Target: minimum direct gap of 2.427 eV ± 0.200 eV among 12 crystals of two elements. Candidates are calculated one by one with rSCAN in Quantum ESPRESSO. Geometry relaxation was done separately, with r2SCAN.

The table lists the mean atomic mass, known beforehand, for each candidate.

| candidate | mean atomic mass (u) |
|---|---|
| ZrS2 (P2_1/c) | 51.8 |
| RbO (P-62m) | 50.7 |
| AgBr (rock salt) | 93.9 |
| SiO2 (P6_222) | 20.0 |
| SiO2 (Fd-3m) | 20.0 |
| SiO2 (P3_121) | 20.0 |
| CdS (zinc blende) | 72.2 |
| Y2S3 (P-3m1) | 54.8 |
| SiO2 (C222_1) | 20.0 |
| SiC (zinc blende) | 20.0 |
| Si3N4 (P6_3/m) | 20.0 |
| CsF (rock salt) | 76.0 |

Earlier results for crystals of two elements show that those with a higher mean atomic mass mostly have a smaller minimum direct gap. This guides the choice of the next candidate.

First candidate: SiC, minimum direct gap 5.083 eV. Too high, so a crystal with a higher mean atomic mass is next: Y2S3 (mean atomic mass 54.8 u). It gives 2.516 eV. This crystal meets the target within the tolerance. The search stops here.